The aim is to find, among 14 crystals that contain arsenic, one with a density of 6.080 g/cm³ within 0.100 g/cm³. Candidates are calculated one by one using PBEsol in the unnamed code.

For all candidates, the mean atomic mass is available in advance:

| candidate | structure | mean atomic mass (u) |
|---|---|---|
| In3AsP2 | I-4m2 | 80.2 |
| B3SbAsN | P3m1 | 40.5 |
| VNiAsO6 | Cc | 31.2 |
| Sn6BiAs3 | R-3m | 114.6 |
| YCrAsS | P4/nmm | 62.0 |
| PtAs2 | Pa-3 | 115.0 |
| CaVAsBr | Pmm2 | 61.5 |
| AlInAs2 | Amm2 | 72.9 |
| Mg3As2 | P-3m1 | 44.6 |
| GaB4AsP4 | R3m | 31.2 |
| Mg2GeSnAs2P2 | C2 | 56.5 |
| Ba3B2As4 | P2_12_12_1 | 81.5 |
| Al5SbAsP3 | R3m | 42.5 |
| Al6BiSbAs4 | C222 | 66.0 |

In earlier results for crystals that contain arsenic, crystals whose mean atomic mass is higher mostly have a density that is higher as well. This trend steers the search. The search starts with Mg3As2. Its density comes out at 3.523 g/cm³. As the value falls short of the target, a crystal with a higher mean atomic mass is chosen next. This is Ba3B2As4, at 81.5 u, and the result is 4.483 g/cm³. Since the value is too low, Sn6BiAs3 is tried next because of its higher mean atomic mass of 114.6 u. Its result is 6.042 g/cm³. That matches the target within the tolerance, and the search stops.